## Setting the birefringence of SiS2 (P3_221) through the pressure

This workflow searches for the pressure that brings the birefringence of SiS2 (P3_221) to 0.1353 (tolerance 0.0007). Each run is an r2SCAN+D3(BJ)-ATM calculation in the unnamed code. Runs are possible at 0, 1.5, 3 and 4.5 GPa and at no other setting.

The first run, at 1.5 GPa, gives 0.1282. Since the value is too low and one run gives no sense of direction, 3 GPa is tried next. The result is 0.1323. The last two runs, joined by a straight line, point to about 4.1 GPa. Running at the nearest available setting, 4.5 GPa, gives 0.1350. As this falls within the tolerance, the search is complete after three runs.